The question here is at which pressure the volume per atom of Cs2PbCl6 (Fm-3m) reaches 27.90 Å³, within 0.50 Å³, and calculations with PBE in Quantum ESPRESSO are used to answer it. It should be kept in mind that the available settings are restricted to 0, 1.5, 3 and 6 GPa, and no calculation can be performed between or beyond them.

We begin at 1.5 GPa, where the calculation gives 31.08 Å³. It is known that pressure lowers the volume per atom. With the current value too high, this fixes the side on which the search must continue, and the run with 3 GPa returned 28.93 Å³. The change was in the right direction but fell short, and a run at 6 GPa, further along, gives 26.38 Å³. The search ends without a setting that meets the tolerance. The neighbouring settings 3 GPa and 6 GPa give results on either side of 27.90 Å³, but neither lies close enough to it. The nearer of the two is 3 GPa, with 28.93 Å³, and a straight line between the two results reaches 27.90 Å³ at about 4.2 GPa.